### TaSnS4 (single layer): the share of S replaced by Se needed for a wanted lattice parameter a

Using PBEsol in VASP 6.6.1, I look for the share of S replaced by Se at which TaSnS4 (single layer) reaches a lattice parameter a of 3.605 Å, within 0.004 Å. Runs are available at 0, 37.5, 50, 87.5 and 100 % and at no other settings.

Run one, at 0 %: 3.483 Å. My first run used the setting at one end of the range, and its result came out too low. That leaves only settings on one side, so I ran 37.5 % next, which gives 3.527 Å. Right direction, but too short a step. I continue to 50 % and get 3.534 Å. That moved toward the target without reaching it. The next run is further on, at 87.5 %, and gives 3.594 Å. Drawing a straight line through the last two results puts the target near 94 %. At 100 %, the nearest setting, I obtain 3.604 Å. This result lies within the tolerance of the target, and I stop after five runs.